## A search over crystals of space group P3m1 for a given volume per atom

Among 11 crystals of space group P3m1, one is sought with a volume per atom of 17.8 Å³, within 0.9 Å³. Since each volume per atom must be calculated with r2SCAN in VASP, the candidates are taken one by one.

The candidates and their known mean atomic mass are as follows.

| candidate | mean atomic mass (u) |
|---|---|
| InNiCu | 79.02 |
| NbW | 138.37 |
| Hg2TeSe | 151.94 |
| HfTaWN3 | 97.55 |
| ZrTiN2 | 41.78 |
| ZrSi2GeO8 | 29.00 |
| ZnHg2PbTe2S2 | 124.13 |
| SiPb7 | 184.81 |
| ZrTa5Ge3C3 | 104.16 |
| Al3In3As2N4 | 52.61 |
| Zn2CdCuO4 | 46.34 |

Since earlier results for crystals of space group P3m1 show that a higher mean atomic mass mostly comes with a larger volume per atom, the candidates are chosen with this in mind.

The calculation for HfTaWN3, the first candidate, yields 10.8 Å³.

The result falls short of the target. The next candidate therefore has a higher mean atomic mass: NbW (138.37 u), which gives 17.4 Å³.

This agrees with the target of 17.8 Å³ within the tolerance, which identifies the crystal sought after two runs.